### Finding the share of Se replaced by S that gives VTl3Se4 (I-43m) a chosen formation energy

Using PBEsol in SIESTA, we search for the share of Se replaced by S at which the formation energy of VTl3Se4 (I-43m) comes to -0.639 eV/atom, allowing a deviation of 0.007 eV/atom. Our calculations admit no settings other than 0, 25, 50, 75 and 100 %.

We start the search at 50 %, which gives -0.604 eV/atom. We are above the target but cannot yet tell which way to move, so we calculate at 0 % as well. This gives -0.530 eV/atom. The last two runs, joined by a straight line, point to roughly 74 %. We choose 75 %, the nearest available setting, and find -0.640 eV/atom. With this value inside the tolerance, the search stops. It takes three runs in all.